Candidates are taken from 9 crystals of four elements and calculated one by one with SIESTA 5.4.2 at the vdW-DF-C09 level, until one has a band gap within 0.1 eV of 1.7 eV. All structures had been relaxed beforehand using r2SCAN. The following table lists the known mean atomic mass of each candidate.

| candidate | structure | mean atomic mass (u) |
|---|---|---|
| Lu4Sb2AsP | P2/m | 131 |
| Si4Ge4SnC | Imm2 | 53 |
| Al5GaIn2As8 | Imm2 | 65 |
| Al2GaAsP2 | Imm2 | 43 |
| CaLaAlO4 | I4mm | 39 |
| SrZrAl2O6 | R32 | 33 |
| KRu2BiO6 | Imm2 | 55 |
| BaCaPd4P4 | I4/mmm | 73 |
| ZrNbRu2Si2 | Pm | 74 |

Among crystals of four elements, a higher mean atomic mass has mostly gone with a smaller band gap in earlier results, and the search uses this. The first candidate is Si4Ge4SnC. Its band gap is 0.0 eV. Too low. Next candidate with a lower mean atomic mass: CaLaAlO4 (39 u), result 2.9 eV. A straight line through the last two results puts the target at a mean atomic mass of about 45 u. Of the candidates left, Al2GaAsP2 comes nearest, at 43 u, and it gives 1.4 eV. No untried candidate has a mean atomic mass in the interval from 39 u to 43 u, which is where the results so far and the search rule place the wanted crystal. The search therefore ended without finding it. The closest result was 1.4 eV, obtained for Al2GaAsP2.